# Determination of the biaxial strain in the (0001) plane at which ZrS2 (R-3m) attains a specified mean nearest-neighbour distance

At which biaxial strain in the (0001) plane does the mean nearest-neighbour distance of ZrS2 (R-3m) come to 2.5805 Å, to within 0.0008 Å? This is answered here by rVV10 calculations using the unnamed plane-wave code. Calculations are available only at the settings -1, -0.5, 0, +0.5 and +1 %.

Starting at 0 %, the calculation yields 2.5884 Å.

So far the value is too high. It is known that stretching a crystal usually moves its atoms apart, and the search is therefore moved to -1 %, where 2.5806 Å results. With this result inside the tolerance, the search is complete after two runs.